We ask at which biaxial strain in the (001) plane the volume per atom of Ti4Al3CoCu8 (P4/mmm) reaches 13.198 Å³, within 0.010 Å³, and answer this with calculations using PBEsol in the unnamed plane-wave code. Runs are available at -1.6, -0.8, 0, +0.8 and +1.6 % and at no other settings.

A first run at 0 % returns 13.114 Å³. The value so far is too low. Since stretching a crystal usually gives it more volume, the search moves to +0.8 %, which gives 13.168 Å³.

The two most recent runs define a straight line that meets the target at about +1.24 %. The run at +1.6 %, the nearest available setting, gives 13.217 Å³. The search ends without a match. Settings +0.8 % and +1.6 % bracket the target of 13.198 Å³, yet both miss it by more than the tolerance. The nearer result belongs to +1.6 %, at 13.217 Å³, and a straight line through the two results crosses the target at about +1.29 %.